### Matching a wanted defect formation energy within magnesium interstitials

This search looks among 8 magnesium interstitials for one whose defect formation energy equals 1.5 eV, within 0.1 eV. Candidates are calculated one after the other with MACE-MPA-0 in MACE 0.3.16.

The table below lists the maximum shift of a host atom of each candidate, taken from earlier calculations.

| candidate | crystal structure | defect | max. shift of a host atom (Å) |
|---|---|---|---|
| Mg14AgSb | P-6m2 | Mg interstitial, cell of 33 atoms | 2.24 |
| MgCdSn2O6 | R3 | Mg interstitial, cell of 41 atoms | 0.39 |
| MgSi2 | R-3m | Mg interstitial, cell of 49 atoms | 0.58 |
| MgTiO3 | C2/m | Mg interstitial, cell of 31 atoms | 0.68 |
| MgS | wurtzite | Mg interstitial, +1.6% biaxial strain in the (0001) plane, cell of 37 atoms | 0.26 |
| Mg3SeS2 | I-4m2 | Mg interstitial, cell of 31 atoms | 0.22 |
| MgSc2Se4 | spinel | Mg interstitial, cell of 29 atoms | 1.97 |
| CaMgTe2 | P3m1 | Mg interstitial, +1.2% biaxial strain in the (0001) plane, cell of 37 atoms | 0.15 |

The choice of candidates is guided by earlier results for magnesium interstitials: there, a larger maximum shift of a host atom mostly comes with a lower defect formation energy.

The search begins with the Mg interstitial in MgSi2, which gives 1.2 eV. The last result falls short of the target, so the Mg interstitial in MgCdSn2O6 is calculated next, with a smaller maximum shift of a host atom of 0.39 Å. It gives -0.7 eV. The result for the Mg interstitial in MgCdSn2O6 moved away from the target, against the rule of thumb, so the maximum shift of a host atom is not all that decides the outcome. The search continues. Because the value is too low, the search turns to the Mg interstitial in CaMgTe2, which has a smaller maximum shift of a host atom (0.15 Å). The calculation gives 1.5 eV. That meets the target of 1.5 eV within the tolerance, and the search stops after three runs.